At which pressure does the band gap of SrF2 (fluorite) come to 7.760 eV, within 0.040 eV? This is determined below with revPBE in FLEUR MaX-R8.1. The crystal structures had previously been relaxed with PBEsol. The settings considered here are restricted to 0, 3, 6 and 12 GPa.

The search is begun at 0 GPa, where 7.356 eV is found. The first calculation used the setting at one end of the range and gave a value below the target. The search was accordingly restricted to the remaining side, where 6 GPa yielded 7.764 eV. This lies within the tolerance, and the search was concluded after two runs.